Sn (diamond): biaxial strain in the (110) plane required for a given mean nearest-neighbour distance

We look for the biaxial strain in the (110) plane at which Sn (diamond) has a mean nearest-neighbour distance of 2.8675 Å, within 0.0010 Å. The runs use PET-OMat-S in UPET. The set of settings for which results can be obtained is limited to -0.8, 0, +0.8 and +1.6 %.

The first run, at +1.6 %, gives 2.8945 Å.

The last result is too high, and stretching a crystal usually moves its atoms apart. Accordingly, 0 % is tried next. It yields 2.8813 Å.

Since the last step fell short, -0.8 % is tried next. The result is 2.8670 Å.

The deviation from the target 2.8675 Å is within the tolerance. The search ends here.

An exact value of 2.8675 Å corresponds, by interpolation, to about -0.772 %.